Which of the crystals that contain platinum has the wanted mean nearest-neighbour distance

Which of 11 crystals that contain platinum has a mean nearest-neighbour distance of 2.51 Å, within 0.01 Å? We calculated the mean nearest-neighbour distance one candidate at a time with PBE in CP2K. The mean atomic mass, already known for every candidate, is listed below.

```
candidate            mean atomic mass (u)
Ti2Ni3PtSi2 (Pm)                    65.38
Ni3PdPt2SiGe2 (Pm)                  94.00
PdPtSn8 (C222)                     125.12
PtRhO4 (Cmmm)                       60.33
CoPtSiGe (Pmn2_1)                   88.68
LaYGa4Pt4 (P4mm)                   128.70
MgPtSe2 (C2/m)                      94.33
NiPd2PtGe2 (P-4m2)                 101.98
PtIr (P-6m2)                       193.65
Pd2Pt2Si3Ge (Pm)                    94.99
Ti3Pt3SiGe2 (I-4m2)                100.24
```

Earlier results for crystals that contain platinum show that those with a higher mean atomic mass mostly have a larger mean nearest-neighbour distance, which guides the choice among these candidates.

The first candidate is Ti3Pt3SiGe2, whose mean nearest-neighbour distance comes out as 2.57 Å. This is too high, so we turned to a crystal with a lower mean atomic mass: CoPtSiGe, whose mean atomic mass is 88.68 u, gives 2.38 Å. A linear estimate from the last two results points to a mean atomic mass of about 96.59 u. Among those left, Pd2Pt2Si3Ge (94.99 u) is closest, with a result of 2.46 Å. Taken together, the results so far and the rule guiding the search place the wanted crystal at a mean atomic mass between 94.99 u and 100.24 u, but none of the remaining untried candidates falls in that range. The closest result was that of Pd2Pt2Si3Ge, at 2.46 Å, so the search ends here after three runs without a match.